# Which of the films with (110) faces that contain phosphorus has the wanted surface energy

Using UPET with PET-OMat-S, we calculate the surface energy of 11 films with (110) faces that contain phosphorus one at a time, until one reaches 0.60 J/m² within 0.03 J/m².

Before starting, it helps to recall the mean nearest-neighbour distance of the candidates, known from earlier calculations:

| candidate | crystal structure | film | mean nearest-neighbour distance (Å) |
|---|---|---|---|
| NaPN2(110) | I-42d | 10.5 Å | 1.812 |
| GaP(110) | zinc blende | 9.6 Å | 2.364 |
| ZnGeP2(110) | I-42d | 5.8 Å | 2.319 |
| LaIrP(110) | I4_1md | 4.4 Å | 2.456 |
| K3GaP2(110) | C2/c | 14.6 Å | 2.717 |
| AlP(110) | zinc blende | 7.7 Å | 2.345 |
| BPC2(110) | P222_1 | 5.7 Å | 1.609 |
| IrGeP(110) | Pmn2_1 | 10.1 Å | 2.340 |
| LuPO4(110) | I4_1/amd | 4.8 Å | 1.666 |
| ScP(110) | rock salt | 3.7 Å | 2.502 |
| InP(110) | zinc blende | 10.5 Å | 2.562 |

To choose among the candidates, we use a trend seen in earlier results for films with (110) faces that contain phosphorus: those with a larger mean nearest-neighbour distance mostly show a lower surface energy.

The calculation for LuPO4(110) comes first and gives 0.87 J/m². That lies above the target, so we look for a larger mean nearest-neighbour distance. The choice is NaPN2(110), whose mean nearest-neighbour distance is 1.812 Å, and the result is 1.38 J/m². The calculation for NaPN2(110) moved away from the target. This shows that the mean nearest-neighbour distance is not the only thing that counts, and we continue. We are above the target, and a crystal with a larger mean nearest-neighbour distance comes next: InP(110), at 2.562 Å. Its result is 0.59 J/m². With 0.59 J/m², InP(110) meets the target of 0.60 J/m². In total, three runs were needed.